**Tuning the density of AlGa3O6 (Cm) through the biaxial strain in the (001) plane**

To find the biaxial strain in the (001) plane at which AlGa3O6 (Cm) attains a density of 5.347 g/cm³, within 0.009 g/cm³, we performed a series of PET-MAD-S 1.6+D3(BJ) calculations with UPET 0.3.1. Since runs are possible only at -0.75, 0, +0.75 and +1.5 %, the answer is restricted to these values.

An initial calculation at +0.75 % yields 5.405 g/cm³. It is known that stretching a crystal usually lowers its density. As the current result was too high, this pointed to +1.5 % as the next setting, and the run there gave 5.346 g/cm³. The result is thus within the tolerance, and the search concluded after two runs in total.